Crystals of three elements: search by effective electron mass

The goal is to find, among 8 crystals of three elements, one with an effective electron mass of 0.978 mₑ ± 0.010 mₑ. Each candidate is calculated with PBE+D4 in CP2K 2026.2. The crystal structures were relaxed beforehand with PBE+D3(BJ). Earlier calculations give the following values of minimum direct gap for the candidates.

```
candidate,minimum direct gap (eV)
AlB5N6 (R32),3.727
Al2PN (P-6m2),0.686
GaIn3Se4 (Cm),0.320
B4PN3 (Pmm2),1.254
As4Se3S3 (Cm),0.867
Ga4TeSe3 (P3m1),0.408
In3Se2S (Cm),0.415
MgZnBr4 (P2/m),3.371
```

For crystals of three elements, earlier results link a larger minimum direct gap to a larger effective electron mass in most cases. This trend guides which candidate is tried next.

For Ga4TeSe3, the first candidate, the calculated effective electron mass is 0.081 mₑ.

The value falls short. AlB5N6, with a larger minimum direct gap of 3.727 eV, is tried next and gives 0.977 mₑ.

This crystal matches the target of 0.978 mₑ, and the search ends after two runs.